This section searches for the biaxial strain in the (0001) plane that brings the minimum direct gap of NaNbO3 (R3c) to 2.68 eV, to within 0.01 eV, using PBEsol calculations in Quantum ESPRESSO. For this question the available settings are 0, +0.8, +1.6 and +2.4 %. No other values can be computed.

A first run is made at 0 %. It gives 2.72 eV. The search began at the edge of the available settings, where the result came out too high. This leaves one direction open, and the run with +0.8 % gives 2.68 eV. Since this falls within the tolerance, the search is complete after two runs.